### The longitudinal speed of sound of crystals that contain lanthanum: a screening for a specified value

Calculations with PBEsol in VASP 6.6.1 are used to find which of 10 crystals that contain lanthanum has a longitudinal speed of sound of 5.25 km/s to within 0.06 km/s, treating one candidate at a time. The table below lists the mean nearest-neighbour distance of each candidate, as obtained in earlier calculations.

```
candidate	structure	mean nearest-neighbour distance (Å)
LaS	rock salt	2.90
La2S3	P-3m1	2.85
LaSc2S4I	P4/mmm	2.58
LaRh3B	Pm-3m	2.29
LaAlPbO4	I4mm	2.09
LaCl3	P6_3/m	2.92
LaSi	Pnma	2.80
LaY3As4	Pm-3m	2.92
LaY2AlO6	R3	2.06
La4Bi3Sb	Pm-3m	3.26
```

Earlier results show a trend for crystals that contain lanthanum: those with a larger mean nearest-neighbour distance mostly have a lower longitudinal speed of sound. Candidates are chosen with this in mind. The first crystal taken up is La2S3, and its longitudinal speed of sound is found to be 4.31 km/s. As the value is too low, a candidate with a smaller mean nearest-neighbour distance is selected, namely LaSc2S4I, with 2.58 Å. Its result is 4.66 km/s. Joining the last two results by a straight line places the target near a mean nearest-neighbour distance of 2.12 Å. Among the candidates left, LaAlPbO4 (2.09 Å) is the closest, and its calculation yields 5.43 km/s. From the last two results, a straight line gives a mean nearest-neighbour distance of about 2.20 Å as the estimate for the target. The candidate closest to it among those remaining is LaRh3B (2.29 Å), for which the calculation gives 5.29 km/s. The crystal thus meets the target of 5.25 km/s, and the search concludes.